Target density for Sr2LiPt (Cm): a search over share of Sr replaced by Ca

At which share of Sr replaced by Ca does the density of Sr2LiPt (Cm) reach 4.61 g/cm³, within 0.03 g/cm³? I answer this with PET-OMat-S calculations in UPET. I can run calculations only at the following settings: 0, 33.3, 50, 83.3 and 100 %.

My first run is at 100 %. It gives 4.23 g/cm³. My first run used the setting at one end of the range, and its result came out too low. That leaves only settings on one side, so I ran 50 % next, which gives 4.52 g/cm³. A straight line through the last two runs reaches the target at about 34 %. The nearest available setting is 33.3 %, which gives 4.59 g/cm³. The value is close enough to 4.61 g/cm³, so I end the search after three runs.

Table of runs, in order of execution:

```
share replaced (%)  density (g/cm³)
100                            4.23
50                             4.52
33.3                           4.59
```